## Searching crystals that contain indium for a target minimum direct gap

Goal: find which of 10 crystals that contain indium comes to a minimum direct gap of 0.79 eV, within 0.10 eV. I ran LAK in VASP, one candidate after another. Structure relaxation was done earlier with PBEsol, and I kept those structures here.

This table gives the mean atomic mass of each candidate, known before the search.

| candidate | mean atomic mass (u) |
|---|---|
| ScInSi2O7 (C2) | 29.8 |
| InAlN2 (R3m) | 42.5 |
| AlGa2InO6 (R3) | 37.7 |
| AlIn3Cd2O8 (R-3m) | 51.7 |
| In3AsP2 (P3m1) | 80.2 |
| ScIn3O6 (R3) | 48.5 |
| In8AsP7 (Fmm2) | 75.6 |
| AlIn2Sb2P (Imm2) | 88.5 |
| GaIn3N4 (Pm) | 58.8 |
| Sc2InN3 (Immm) | 41.1 |

I chose the next candidate using a trend from earlier results for crystals that contain indium: where the mean atomic mass is higher, the minimum direct gap is mostly smaller.

1. First candidate: AlGa2InO6, with 3.90 eV.
2. Too high. I moved to AlIn2Sb2P, whose mean atomic mass is higher at 88.5 u, and got 0.80 eV.

This crystal fits the target within the tolerance, and I stopped the search after two runs.